Of 11 crystals that contain copper, which reaches a density of states near the Fermi level of 0.23 states/eV per atom (tolerance 0.02 states/eV per atom)? Each candidate is calculated in turn with rev-vdW-DF2 in Quantum ESPRESSO.

Candidates and their volume per atom from prior calculations:

| candidate | volume per atom (Å³) |
|---|---|
| CdCuH2F2 (Cmmm) | 11.034 |
| ZrCuGe2O5 (P3m1) | 14.882 |
| Cu2SnPbS5 (P3m1) | 19.468 |
| Al2CuPbS5 (P3m1) | 18.768 |
| Cu2GeSnO4 (Cm) | 15.389 |
| CuTe (Pmmn) | 22.537 |
| Cu2SeBr2 (Pmmm) | 26.175 |
| TiCuPbO4 (I4mm) | 12.361 |
| CuPbTeS (R3m) | 24.858 |
| InCuBi (I4mm) | 22.757 |
| Al2CuGeSe5 (P3m1) | 20.506 |

Among crystals that contain copper, those with a larger volume per atom have mostly had a higher density of states near the Fermi level in earlier results. The choice follows this trend.

For Cu2GeSnO4, calculated first, the result is 0.32 states/eV per atom. The result is too high. The next candidate is TiCuPbO4, with a smaller volume per atom of 12.361 Å³. It gives 0.14 states/eV per atom. A straight line through the last two results puts the target at a volume per atom of about 13.875 Å³. Nearest among those left: ZrCuGe2O5 (14.882 Å³), giving 0.22 states/eV per atom. This crystal meets the target within tolerance, found after three runs. End of search.